Adjusting the biaxial strain in the (0001) plane to reach a target electronic permittivity in Al2AsP (R3m)

In this example, the biaxial strain in the (0001) plane is sought at which the electronic permittivity of Al2AsP (R3m) reaches 8.913, within 0.005. The question is answered by calculations with PBEsol in Quantum ESPRESSO 7.5. It should be kept in mind that runs are possible at -1, -0.5, 0, +0.5 and +1 % and at no other settings.

First, the calculation is run at +1 %, giving 8.994. The first run was made at an end of the range, and the value obtained was too high. Only the settings on one side therefore remain, so 0 % is tried next. It gives 8.937. A linear estimate from the last two runs puts the target at about -0.42 %. Since the nearest setting that can be used is -0.5 %, the next run is made there. It gives 8.916. The result is close enough to the target, 8.913, and no further runs are needed. In total, three runs were made.